For SiC (zinc blende), I want to know at which share of C replaced by N the maximum gap near the Fermi level equals 1.35 eV to within 0.01 eV. I run Quantum ESPRESSO 7.5 with PBE at a series of settings to find out. Runs are possible only at 0, 3.7, 6.25 and 12.5 %, so the answer has to come from these settings.

My first calculation was at 6.25 %. The result is 1.20 eV. That is too low, but from one run I cannot yet say which way the setting should change. A second run at 3.7 % gives 1.35 eV. That is close enough to the target of 1.35 eV, and the search ends here.